The question for FeS (single layer) is this: at which share of S replaced by Se does its lattice parameter a come to 3.5878 Å, within 0.0040 Å? Calculations with LDA in GPAW will tell us. We should keep in mind that runs are possible only at 0, 25, 50, 75 and 100 %.

We begin at 50 %, where the calculation yields 3.5516 Å. The value is below the target, but from one run alone we cannot tell in which direction to go. A second run at 0 % gives 3.5155 Å. That step moved away from the target, so the next run is at 75 %, on the other side, and it yields 3.5714 Å. Fitting a straight line to the last two points, we expect the target at about 97 %, so the next run is at 100 %, the nearest available setting. It yields 3.5861 Å. The result therefore lies close enough to the target of 3.5878 Å, and we stop after four runs.